Using PBEsol in VASP 6.6.1, we look for the strain along [0001] under uniaxial stress at which the volume per atom of AuPdSn2 (P-3m1) comes to 20.938 Å³, with a tolerance of 0.009 Å³. The calculations are possible at -1, 0, +1 and +2 % and at no other setting.

The first run, at −1 %, gives 20.887 Å³.

The current value is too low, and stretching a crystal usually gives it more volume. The next setting is therefore 0 %. It returns 20.943 Å³.

Since the value is within the tolerance, the search ends.